Which of 10 crystals that contain hafnium has a formation energy of −1.122 eV/atom, within 0.090 eV/atom? To answer this, the formation energy is calculated for one candidate at a time with PBE in the unnamed plane-wave code. Earlier calculations provide the mean nearest-neighbour distance of every candidate, as listed in the following table.

```
candidate           mean nearest-neighbour distance (Å)
Zr2HfNb2N5 (R3m)                                   2.24
ZrHf3As3C (Amm2)                                   2.49
ZrHfGe2O6 (P4/mmm)                                 2.23
ZrHf3P3C (Amm2)                                    2.46
HfNbN2 (C2/m)                                      2.23
HfWO4 (C2/m)                                       2.02
Hf2AlCuO6 (R3)                                     1.99
Hf5Nb2N7 (C2/m)                                    2.22
Ba3ZrHf2O9 (P-3m1)                                 2.28
ZrHf3O8 (P4/mmm)                                   2.21
```

For crystals that contain hafnium, previous results indicate that the mean nearest-neighbour distance and the formation energy tend to rise together, a larger mean nearest-neighbour distance mostly accompanying a higher formation energy. The next candidate is chosen with this in mind.

First, Zr2HfNb2N5 is calculated, giving a formation energy of −1.419 eV/atom.

This is too low, so the next candidate has a larger mean nearest-neighbour distance: Ba3ZrHf2O9, with 2.28 Å. It gives −3.311 eV/atom.

The value for Ba3ZrHf2O9 departs from the target, contrary to expectation from its mean nearest-neighbour distance. Other factors play a part, and the search proceeds. Since the result falls short of the target, ZrHf3As3C is chosen next for its larger mean nearest-neighbour distance of 2.49 Å. Its value is −0.905 eV/atom.

The last two results, taken on a straight line, point to a mean nearest-neighbour distance of about 2.47 Å. Of those still untried, ZrHf3P3C (2.46 Å) lies closest, and it gives −1.151 eV/atom.

The crystal sought has therefore been found, after four runs.